The question was which of 12 crystals of two elements had a band gap of 7.248 eV, within 0.300 eV. The band gap was calculated with HSE06+D3(BJ) in VASP, one candidate at a time. Before these calculations, the structures had been relaxed with a different method, PBE. The table below lists the mean atomic mass of the candidates, which was known before the search began.

```json
[
  {"candidate": "Al4C3", "structure": "R-3m", "mean atomic mass (u)": 20.6},
  {"candidate": "SiO2", "structure": "I-42d", "mean atomic mass (u)": 20.0},
  {"candidate": "BAs", "structure": "rock salt", "mean atomic mass (u)": 42.9},
  {"candidate": "SiO2", "structure": "Fd-3m", "mean atomic mass (u)": 20.0},
  {"candidate": "GaN", "structure": "rock salt", "mean atomic mass (u)": 41.9},
  {"candidate": "HgSe", "structure": "zinc blende", "mean atomic mass (u)": 139.8},
  {"candidate": "NaF", "structure": "rock salt", "mean atomic mass (u)": 21.0},
  {"candidate": "CuCl", "structure": "wurtzite", "mean atomic mass (u)": 49.5},
  {"candidate": "GaAs", "structure": "wurtzite", "mean atomic mass (u)": 72.3},
  {"candidate": "NdN", "structure": "rock salt", "mean atomic mass (u)": 79.1},
  {"candidate": "BAs", "structure": "wurtzite", "mean atomic mass (u)": 42.9},
  {"candidate": "InP", "structure": "NiAs type", "mean atomic mass (u)": 72.9}
]
```

Previous results had indicated that, among crystals of two elements, a higher mean atomic mass usually meant a smaller band gap, and candidates were chosen with this in view. The first candidate was BAs (wurtzite), whose band gap came out at 1.822 eV. Since the result was too low, the search moved to SiO2 (I-42d), a crystal with a lower mean atomic mass of 20.0 u. Its value was 7.519 eV. This result met the target of 7.248 eV within the tolerance, so the crystal sought had been identified after two runs.